This search concerns WMoSiC (P3m1). We want its in-plane stress to come to -10.21 GPa, within 0.90 GPa, by choosing the biaxial strain in the (0001) plane. Each setting is calculated with PBE in CP2K. The calculations can be done only at -2, -1, +1 and +2 %.

We start at -1 %. The result is -5.05 GPa. So far the result is too high. Since more stretching needs more tensile stress, we move to -2 %. The result is -10.16 GPa. The value lies within the tolerance. We stop after two runs.